# Finding a target ionisation energy among films with (11-20) faces

The task: among 12 films with (11-20) faces, find a crystal with an ionisation energy of 7.03 eV, within 0.07 eV. VASP 6.6.1 with PBE calculates one candidate after another.

Earlier calculations provide the following values of the band gap for the candidates.

\begin{tabular}{lrrr}
\hline
candidate & crystal structure & film & band gap (eV) \\
\hline
GaInAs2(11-20) & R3m & 4.2 Å & 1.52 \\
AlGa2As2P(11-20) & P3m1 & 6.0 Å & 0.41 \\
CdHgTeS(11-20) & P3m1 & 8.9 Å & 1.07 \\
HgZnTe2(11-20) & R3m & 9.1 Å & 1.01 \\
LiTaO3(11-20) & R-3 & 5.3 Å & 3.96 \\
ZnSnO3(11-20) & R3c & 8.0 Å & 0.91 \\
Cd2TeS(11-20) & R3m & 8.9 Å & 1.39 \\
Al4BiSbAs2(11-20) & R3m & 8.5 Å & 0.78 \\
Ga3AsP2(11-20) & P3m1 & 7.9 Å & 1.20 \\
NaYF4(11-20) & R-3m & 5.9 Å & 5.94 \\
Al3InP4(11-20) & P3m1 & 4.0 Å & 2.16 \\
GaAlAs2(11-20) & R3m & 4.1 Å & 1.74 \\
\hline
\end{tabular}

To choose among the candidates, the search uses what earlier results show for films with (11-20) faces, namely that a larger band gap mostly comes with a higher ionisation energy.

The first candidate, ZnSnO3(11-20), gives 6.89 eV. The value falls short, so the search moves to a larger band gap. Ga3AsP2(11-20), at 1.20 eV, returns 5.22 eV. Against the rule of thumb, Ga3AsP2(11-20) takes us further from the target. The band gap does not decide the outcome alone. Since the value is too low, we choose NaYF4(11-20), with a larger band gap of 5.94 eV. The calculation gives 8.06 eV. Joining the last two results by a straight line, we expect the target at a band gap of about 4.22 eV. LiTaO3(11-20), at 3.96 eV, lies nearest and gives 7.00 eV. This crystal is therefore the one the search looks for.